Search over biaxial strain in the (110) plane for a set mean nearest-neighbour distance in PbSe (rock salt)

For PbSe (rock salt), the question is which biaxial strain in the (110) plane gives a mean nearest-neighbour distance of 3.0916 Å, to within 0.0020 Å. It is answered with HSE06 calculations in the unnamed code. The available settings are limited to -2.4, -1.2, 0, +1.2 and +2.4 %.

Starting at 0 % gives 3.0863 Å. With the result too low and given that stretching a crystal usually moves its atoms apart, the search moves to +1.2 %: 3.0916 Å. That is close enough to 3.0916 Å, and the search finishes here.